Calculations with PET-OMat-S in UPET 0.3.1, performed for one candidate at a time, were used to find which of 12 crystals that contain palladium has a shear modulus of 60.8 GPa, within 2.0 GPa.

For each candidate, the table below lists the volume per atom from earlier calculations.

```
candidate,structure,volume per atom (Å³)
Pd2PtRuSi4,Pm,14.79
CoPd4PtGe3,Pm,14.93
NiAuPd2,P3m1,15.01
Fe3CoNiPd,Cm,12.15
FeCoPdRh,Pmmm,13.29
Co3Ni2Pd2,I4mm,12.18
Pd3Pt3Si2,Pmmm,14.71
FePdB2,Imma,9.23
CoPdRu2Si8,R3m,14.84
Ni2PdRuGe4,Pm,14.83
Ag2AuPdSn2,P4/nmm,20.11
Pd2PtIrSi4,Pm,15.00
```

Earlier results for crystals that contain palladium show that those with a larger volume per atom mostly have a lower shear modulus, and this trend guided the choice of candidates.

1. We began with Co3Ni2Pd2, whose shear modulus comes out as 79.1 GPa.
2. With the value above the target, we turned to Pd2PtRuSi4, whose volume per atom is larger at 14.79 Å³, giving 59.4 GPa.

Accordingly, this is the crystal being sought, found after two runs.